Using r2SCAN in GPAW, I searched for the pressure at which the density of CsF (rock salt) equals 5.16 g/cm³, within a tolerance of 0.04 g/cm³. Runs are possible only at the following settings: 0, 2, 4 and 6 GPa.

The calculation at 0 GPa, the first of the series, gave 4.60 g/cm³.
It is known that pressure raises the density. As the value was too low, the next run used 2 GPa, and the result was 4.92 g/cm³.
On a straight line through the two latest runs, the target falls at about 3.5 GPa. The run at 4 GPa, the closest available, gave 5.18 g/cm³.
As this is within the tolerance, no further runs were needed. The search took three runs in total.